Among 10 crystals that contain zinc, the search is for a crystal with an effective electron mass of 0.16 mₑ, allowing 0.01 mₑ. Each candidate's effective electron mass is computed in turn with GLLB-SC in GPAW 26.7.0. Before these calculations, the structures were relaxed with a different method, r2SCAN.

The following table gives the band gap for every candidate, taken from earlier calculations.

| candidate | band gap (eV) |
|---|---|
| ZnCd3Te2Se2 (Amm2) | 1.07 |
| MgZn3O4 (P3m1) | 3.00 |
| Zn3Cd3TeS5 (P3m1) | 0.84 |
| Zn2CdHg2PbS6 (P1) | 1.53 |
| ZnCd5SeS5 (Cm) | 2.18 |
| ZnF2 (P6_222) | 8.30 |
| MgZn3Se4 (P3m1) | 2.59 |
| ZnSiN2 (Pna2_1) | 5.23 |
| Zn4TeSe2S (Pmm2) | 1.74 |
| ZnTe (zinc blende) | 1.96 |

Previous results for crystals that contain zinc reveal that the band gap and the effective electron mass tend to rise together, those with a larger band gap mostly having a larger effective electron mass. This helps to narrow the search.

1. For ZnSiN2, the first crystal examined, the result is 0.34 mₑ.
2. The result exceeds the target, and the search turns to a smaller band gap. The choice is MgZn3O4, at 3.00 eV, which yields 0.30 mₑ.
3. Since the value is too high, the next candidate should have a smaller band gap. Zn2CdHg2PbS6, with 1.53 eV, gives 0.47 mₑ.
4. Despite its band gap, Zn2CdHg2PbS6 leaves the value further from the target than before. The guide is imperfect, and the search goes on from here. With the value above the target, Zn3Cd3TeS5 is chosen for its smaller band gap of 0.84 eV. Its result is 0.16 mₑ.

This crystal is therefore the one sought, and the search ends here.